At what biaxial strain in the (001) plane does the volume per atom of ZrHf3O8 (P-4m2) reach 10.701 Å³, within 0.020 Å³? Calculations with r2SCAN in VASP 6.6.1 answer this. Only -3, -2, -1 and 0 % can be used as settings.

First run: 11.024 Å³ at 0 %.
The value so far is too high. It is known that stretching a crystal usually gives it more volume. The next setting is therefore -1 %. It gives 10.855 Å³.
The next setting comes from a straight line through the last two runs, which gives about -1.9 %. The nearest available choice is -2 %. The run there gives 10.692 Å³.
The result meets the target within the tolerance. No further runs are needed.